### Mean nearest-neighbour distance of Li2CuS2 (P-4m2) tuned by biaxial strain in the (001) plane

Aim of this series: the biaxial strain in the (001) plane giving Li2CuS2 (P-4m2) a mean nearest-neighbour distance of 2.3537 Å within 0.0010 Å, found from runs with PET-OMAD-S in UPET. The runs were limited to -3, -1.5, 0, +1.5 and +3 %. No other settings were possible.

Started at 0 %. Result: 2.3392 Å. The value so far was too low. Since stretching a crystal usually moves its atoms apart, the next run used +1.5 %, on the side this pointed to, and gave 2.3463 Å. A linear estimate placed the target at about +3.1 %. The run was made at +3 % instead, as the nearest possible setting, and gave 2.3542 Å. The result lay within the tolerance, so the search stopped there.